This section determines the pressure at which the mean nearest-neighbour distance of AlInSbAs (R3m) reaches 2.577 Å, within 0.001 Å, using PBE calculations in VASP. Runs can be carried out at 0, 0.5, 1 and 2 GPa, and at no other setting.

A first calculation at 2 GPa yields 2.555 Å. Physical reasoning fixes the next step. The present value is too low, and pressure usually brings the atoms closer together, so the search continues with 0.5 GPa, giving 2.577 Å. This value lies within the tolerance of the target, so the search stops here.